### Dependence of the volume per atom of Ti4AlCoN2 (P-6m2) on the strain along [0001] under uniaxial stress

Which strain along [0001] under uniaxial stress brings the volume per atom of Ti4AlCoN2 (P-6m2) to 11.896 Å³, within 0.020 Å³, was established by successive PBEsol calculations with VASP 6.6.1. Only the settings -3, -1.5, 0, +1.5 and +3 % can be examined, as the runs are restricted to these values.

Starting at +1.5 %, the calculation gives 12.170 Å³. Because stretching a crystal usually gives it more volume, a result that is too high points to the side of the range where −1.5 % lies, and the run at that setting gave 11.979 Å³. The straight line connecting the two latest results crosses the target at about −2.8 %, and the nearest available choice, −3 %, gives 11.892 Å³. This meets the target: at −3 % the value is 11.892 Å³, reached after three runs.